Using PBEsol in the unnamed code, we calculate the effective electron mass of 12 crystals of space group P1 one after the other until one reaches 0.285 mₑ within 0.030 mₑ.

The starting point is the minimum direct gap of each candidate, which earlier calculations supply as follows.

```
candidate,minimum direct gap (eV)
Al2GaInS5O,1.471
ZrHf2Sn3N8,1.178
Si2GeSnO8,3.186
ScInSiGeO7,3.336
ZrHf2Si3N8,2.598
Si3GeAs4SeO,0.672
ScAlGa2O6,3.226
Li2H6SeSO10,4.082
Si3GeO8,4.997
Si3CO8,5.851
ZnGa2CdCu2S6,0.452
ZnBe2Cd3O6,0.674
```

The choice of candidates draws on earlier results for crystals of space group P1: within this group, a larger effective electron mass mostly accompanies a larger minimum direct gap. A first calculation, for Si2GeSnO8, returns 0.618 mₑ. We are above the target and move to ZrHf2Sn3N8, whose minimum direct gap of 1.178 eV is smaller. This gives 0.270 mₑ. The result meets the target of 0.285 mₑ, so this crystal is the one sought.